Which of 10 crystals that contain sodium has a band gap of 6.2 eV, to within 0.2 eV? The band gap is calculated with r2SCAN+rVV10 in VASP, one candidate at a time. The table lists the mean nearest-neighbour distance for each candidate, taken from earlier calculations.

| candidate | structure | mean nearest-neighbour distance (Å) |
|---|---|---|
| Na3Sb | P6_3/mmc | 3.0946 |
| Na2S3 | Cmc2_1 | 2.3992 |
| Na3As | P6_3/mmc | 2.9272 |
| Na2AlGaS4 | I-4 | 2.3796 |
| Na3Bi | P6_3/mmc | 3.1544 |
| NaAl2As2 | R-3m | 2.5577 |
| Na2CaH2Cl2 | P4/mmm | 2.5170 |
| NaTlO2 | R-3m | 2.3346 |
| NaCl | Cmcm | 2.7390 |
| NaF | P6_3/mmc | 2.2150 |

Earlier results for crystals that contain sodium show that those with a larger mean nearest-neighbour distance mostly have a smaller band gap. This guides the choice here, though the rule is drawn from crystals that contain sodium only.

The first candidate is NaTlO2, with a band gap of 1.0 eV. Below the target, so the search moves to a smaller mean nearest-neighbour distance. NaF, with 2.2150 Å, gives 6.3 eV. This crystal is the one sought. The search is complete after two runs.